Which of these 9 films with (11-20) faces that contain oxygen has an ionisation energy of 2.0 eV, give or take 0.1 eV? One candidate at a time, r2SCAN calculations in VASP 6.6.1 answer that. Based on earlier calculations, the candidates have the following mean nearest-neighbour distance:

```
candidate      crystal structure    film  mean nearest-neighbour distance (Å)
AlInO3(11-20)                R3c   5.2 Å                                 1.91
ZnSiO3(11-20)                R3m  11.0 Å                                 1.75
YAlO3(11-20)                R-3c   5.3 Å                                 1.91
KBrO3(11-20)                 R3m   5.9 Å                                 1.88
MgSiO3(11-20)                R3c   9.7 Å                                 1.73
LiTaO2(11-20)           P6_3/mmc   4.3 Å                                 1.93
GaAgO2(11-20)               R-3m   4.5 Å                                 1.92
CuRhO2(11-20)               R-3m   7.7 Å                                 1.87
Cs2O(11-20)                 R-3m   8.3 Å                                 2.67
```

Going by earlier results for films with (11-20) faces that contain oxygen, those with a larger mean nearest-neighbour distance mostly have a lower ionisation energy. This guides which one to try.

I began with AlInO3(11-20) and got an ionisation energy of 6.6 eV.

Since the result is above the target, I picked LiTaO2(11-20), with a larger mean nearest-neighbour distance of 1.93 Å, and got 3.2 eV.

That is too high, so a crystal with a larger mean nearest-neighbour distance comes next: Cs2O(11-20), whose mean nearest-neighbour distance is 2.67 Å. It gives 2.0 eV.

It falls within the tolerance, so the crystal has been found.